At which biaxial strain in the (0001) plane does the band gap of WMoTe3S (P3m1) reach 0.504 eV, within 0.030 eV? r2SCAN calculations in VASP answer this. Structures were relaxed beforehand with rev-vdW-DF2. Only -2.4, -1.2, 0 and +2.4 % are available as settings for the runs.

A first calculation at 0 % yields 0.302 eV. Since one run cannot tell which way raises the value, the next run is at −2.4 %, giving 0.599 eV.

A straight line through the last two runs reaches the target near −1.6 %. The nearest available setting is −1.2 %, which gives 0.502 eV. The result is close enough to 0.504 eV, and the search ends here.